Here the density of NbWO4 (Cmmm) should come out at 7.97 g/cm³, within 0.02 g/cm³. The unknown is the biaxial strain in the (001) plane. We search for it with PBE runs in VASP 6.6.1. We can only run the calculations at -2.4, -1.2, 0, +1.2 and +2.4 %.

At 0 %, the starting point, the value is 8.09 g/cm³. The result so far is too high. Physics gives a guide here: stretching a crystal usually lowers its density. Following it, we choose +2.4 % and obtain 7.84 g/cm³. On a straight line through the last two results, the target lies at about +1.2 %. At +1.2 %, the nearest available setting, we get 7.97 g/cm³. At +1.2 % the result, 7.97 g/cm³, is on target. We stop here, after three runs.